Searching crystals of three elements for a target Young's modulus

We search 10 crystals of three elements for a Young's modulus of 334 GPa within 5 GPa, running PET-OMat-S in UPET for one candidate after another. For each candidate, the mean nearest-neighbour distance is already known from previous calculations:

\begin{tabular}{lr}
\hline
candidate & mean nearest-neighbour distance (Å) \\
\hline
ScTaSn2 (Pmn2\_1) & 2.840 \\
FeNi3Si8 (Cmmm) & 2.313 \\
In8Sb5As3 (Pm) & 2.753 \\
TiCo2Si2 (I4/mmm) & 2.340 \\
SiGe2Pb (P1) & 2.513 \\
CuAgRh (P3m1) & 2.657 \\
CoPt2Si6 (P-3m1) & 2.386 \\
NiIrGe2 (Pmn2\_1) & 2.439 \\
ScNbPb4 (I422) & 3.036 \\
ZrTa2N3 (P-6m2) & 2.251 \\
\hline
\end{tabular}

Among crystals of three elements, a larger mean nearest-neighbour distance has mostly gone with a lower Young's modulus in earlier results. The search uses this to pick candidates. We start with In8Sb5As3. Its Young's modulus comes out as 53 GPa. That is too low, so a crystal with a smaller mean nearest-neighbour distance comes next: ZrTa2N3, with a mean nearest-neighbour distance of 2.251 Å. It gives 332 GPa. This is the crystal the search was looking for.